# The pressure at which SiGe6C5 (Cm) reaches a target lattice parameter a

Which pressure gives SiGe6C5 (Cm) a lattice parameter a of 11.68 Å, within 0.02 Å? We address this with r2SCAN calculations in the unnamed plane-wave code. Calculations are available only at 0, 4, 8 and 12 GPa.

We start at 12 GPa. This gives 11.51 Å. The current result is too low. It is known that pressure usually shortens the lattice parameters. This points to 4 GPa, which yields 11.69 Å. The search is complete after two runs, as this result lies within the tolerance.